## Picking one of the silver-doped crystals by its substitution energy

The goal is to find which of 12 silver-doped crystals has a substitution energy of 6.57 eV, within 0.30 eV. The substitution energy is calculated with PBE in VASP, one candidate at a time. Earlier calculations give the distance to the site's neighbours for every candidate. We collect them in the following table.

| candidate | crystal structure | defect | mean distance to neighbours (Å) |
|---|---|---|---|
| MgCu2 | cubic Laves | Ag-doped, cell of 24 atoms | 2.6019 |
| YNi2Si2 | I4/mmm | Ag-doped, cell of 25 atoms | 2.4723 |
| Si3GeO8 | C2 | Ag-doped, cell of 24 atoms | 1.9797 |
| Li3Au | Fm-3m | Ag-doped, cell of 32 atoms | 2.7690 |
| YNi2 | cubic Laves | Ag-doped, cell of 24 atoms | 2.6359 |
| Mg4SiGeO8 | Ima2 | Ag-doped, cell of 28 atoms | 2.2534 |
| Al2CdTe4 | I4_1/amd | Ag-doped, cell of 28 atoms | 2.7800 |
| ScCu2 | I4/mmm | Ag-doped, cell of 27 atoms | 2.7892 |
| ZnHgC2O6 | R-3 | Ag-doped, cell of 40 atoms | 2.3974 |
| Mg4P2Se | P4/mmm | Ag-doped, cell of 28 atoms | 2.7410 |
| GaCuTe2 | R-3m | Ag-doped, cell of 28 atoms | 2.9021 |
| Cd2SeSO8 | Pm | Ag-doped, cell of 24 atoms | 2.4011 |

We use a trend to guide the search. For silver-doped crystals, earlier results link a larger distance to the site's neighbours to a lower substitution energy in most cases. For the first run, I chose Ag-doped Li3Au. Its calculated substitution energy is 1.01 eV. This is too low. The next choice is Ag-doped Mg4SiGeO8, which has a smaller distance to the site's neighbours of 2.2534 Å. Its result is 6.56 eV. The target of 6.57 eV is met within the tolerance. The search over crystals took two runs.